## Searching among crystals that contain gallium for a target volume per atom

We search 13 crystals that contain gallium for one whose volume per atom equals 27.7 Å³ within 0.6 Å³. Each candidate requires a calculation with PBEsol, carried out in VASP 6.6.1. The candidates and their known mean atomic mass are as follows.

| candidate | structure | mean atomic mass (u) |
|---|---|---|
| AlGa2BP4 | P-42m | 38 |
| ZnGa2 | fluorite | 68 |
| GaIn3Bi3Sb | Pmm2 | 145 |
| Mg10GaAs | Amm2 | 32 |
| Ga7P3N4 | R3m | 46 |
| Mn3Ga2Co6Si | I4/mmm | 57 |
| Ga3In2Sb3P2 | Imm2 | 87 |
| Ga2In2SbAsP2 | P3m1 | 78 |
| ScGaHgO4 | R3m | 54 |
| Al3GaP2N2 | P3m1 | 30 |
| GaInN2 | P3m1 | 53 |
| GaIn3Sb3N | Pmm2 | 99 |
| RbGaSeO | Pmm2 | 63 |

Since earlier results for crystals that contain gallium show that a higher mean atomic mass mostly comes with a larger volume per atom, the candidates are chosen with this in mind.

1. For Mn3Ga2Co6Si, taken first, the result is 11.0 Å³.
2. Since the value lies below the target, GaIn3Bi3Sb follows, with its higher mean atomic mass of 145 u. It yields 27.8 Å³.

Since this is within the tolerance, this crystal is the one that was looked for.